Among 11 crystals of space group I-42m, the search looks for a refractive index of 2.600, within 0.020. Each candidate receives its own calculation with r2SCAN in the unnamed plane-wave code. Earlier calculations give the band gap of each candidate, as the following table lists.

```
candidate,band gap (eV)
Ca2AlAgS4,2.4
ZnCd3S4,1.7
BeCd3S4,2.1
Mg2InAgS4,2.2
Mg2ZnHgS4,2.2
Zn2GaCuS4,1.7
SrCaTi2O6,2.6
Zr2HfTiO8,3.9
Zn2AlAgS4,2.4
Mg2AlAuTe4,1.7
Sc2CuAgS4,1.6
```

For crystals of space group I-42m, earlier results link a larger band gap to a lower refractive index in most cases. The choice of the next candidate follows this trend.

Zn2AlAgS4 comes first and gives 2.325. The result falls short of the target. The search moves to a smaller band gap and takes Sc2CuAgS4 (1.6 eV), which gives 2.599. Sc2CuAgS4 meets the target with 2.599, after two runs.